This study identifies, by calculation, the biaxial strain in the (0001) plane required for the minimum direct gap of Zr3Si3N8 (R3) to equal 2.47 eV within 0.01 eV. All runs use PBEsol as implemented in GPAW 26.7.0. No settings other than -4.5, -3, -1.5 and 0 % were included in the calculations.

At -4.5 %, the first run returns 2.63 eV.

With the extreme setting yielding an excessive value in the first run, the remaining candidates all lie on a single side. The subsequent calculation at -1.5 % returns 2.47 eV. As this matches 2.47 eV within the tolerance, the procedure is complete after two runs.